This search goes through 9 crystals of three elements to find one with a density of 3.433 g/cm³, within 0.200 g/cm³. The density is calculated with MACE-MPA-0+D3(BJ) in MACE, one candidate at a time.

The following table shows the mean atomic mass of each candidate, known in advance.

```
candidate,structure,mean atomic mass (u)
AlB5N6,P31m,13.8
MgZnO2,Pmc2_1,30.4
Ga2TeSe,R3m,86.5
MgZn5O6,P31m,37.3
Al2SnO5,Pnma,31.6
Sc3Ga5N8,I-4m2,37.2
As2Se2S,Cm,68.0
Hf3TiO8,Pmm2,59.3
LuIO,P4/nmm,106.0
```

Earlier results for crystals of three elements show that those with a higher mean atomic mass mostly have a higher density. We can use this to guide the choice. First on the list is Al2SnO5, which gives a density of 4.428 g/cm³. That is too high, so next is a crystal with a lower mean atomic mass: AlB5N6, at 13.8 u. It gives 3.545 g/cm³. That value is close enough to the target of 3.433 g/cm³, and this crystal is the one the search was after. It took two runs.